### Choosing the pressure that gives Sb2PI (P3m1) a target density

Here is a search problem. For Sb2PI (P3m1), at which pressure does the density come to 6.054 g/cm³ within 0.040 g/cm³? The runs use r2SCAN+D3(BJ) in the unnamed code. Keep in mind that results can be obtained for 0, 1.5, 3, 4.5 and 6 GPa only, so those are the settings we can check.

At 0 GPa, the first calculation gives 5.854 g/cm³. So far the result is too low. Here it helps that pressure raises the density. Following that, we move to 3 GPa, which gives 6.272 g/cm³.

Drawing a straight line through the last two points, we expect the target near 1.4 GPa. We run the closest setting, 1.5 GPa, and get 6.081 g/cm³. The result falls within the tolerance, so the search is finished after three runs.